Search over isotropic strain for a set shortest interatomic distance in BeSe (zinc blende)

This entry looks for the isotropic strain at which BeSe (zinc blende) has a shortest interatomic distance of 2.251 Å, within 0.004 Å. The runs use PBE in the unnamed plane-wave code. Runs are available only at -3, -2.5, -2, -1.5, -1, -0.5, 0, +0.5, +1, +1.5, +2 and +2.5 %.

The first calculation is done at 0 %. It gives 2.242 Å. A value that is too low calls for a change of setting. It is known that stretching the lattice lengthens the bonds. This points to +2 %. With +2 %, the value is 2.287 Å. A linear estimate from the last two runs puts the target near +0.40 %. The run is made at +0.5 %, the closest available setting. The result is 2.253 Å. That is within the allowed distance from 2.251 Å. The search is complete.

Each run from the text above appears in the following table. Rows follow the order of the runs.

| strain (%) | shortest distance (Å) |
|---|---|
| 0 | 2.242 |
| 2 | 2.287 |
| 0.5 | 2.253 |